We search 10 films with (100) faces for one with an ionisation energy of 5.2 eV, within 0.1 eV. One candidate at a time is calculated with PBE in Quantum ESPRESSO.

The following table gives the band gap of the candidates, taken from earlier calculations.

| candidate | crystal structure | film | band gap (eV) |
|---|---|---|---|
| Al2Ga3Sb2As3(100) | I-4m2 | 4.2 Å | 1.0 |
| SrCaTi2O6(100) | I-42m | 5.5 Å | 3.2 |
| Al3Ga2As5(100) | I-4m2 | 6.1 Å | 0.3 |
| Sc4Se2SO3(100) | C2 | 4.4 Å | 1.8 |
| Al4GaP5(100) | I-4m2 | 7.8 Å | 1.4 |
| Zn5TeSe2S2(100) | I-4m2 | 8.1 Å | 1.5 |
| ScAlInN3(100) | – | 10 Å, Sc at the surface | 1.4 |
| CaZrO3(100) | Pnma | 8.7 Å | 3.7 |
| Al2GaAs2N(100) | Imm2 | 3.8 Å | 2.1 |
| InB2Sb3(100) | Imm2 | 3.9 Å | 1.0 |

To decide which candidate to try, we use what is known about films with (100) faces. Earlier results show that those with a larger band gap mostly have a higher ionisation energy.

The first candidate is Sc4Se2SO3(100). Its ionisation energy comes out as 5.4 eV.

Too high. Following the rule of thumb, we pick Zn5TeSe2S2(100), with a smaller band gap of 1.5 eV. The result is 5.3 eV.

The value is within the tolerance. This crystal is therefore the one sought, and the search ends after two runs.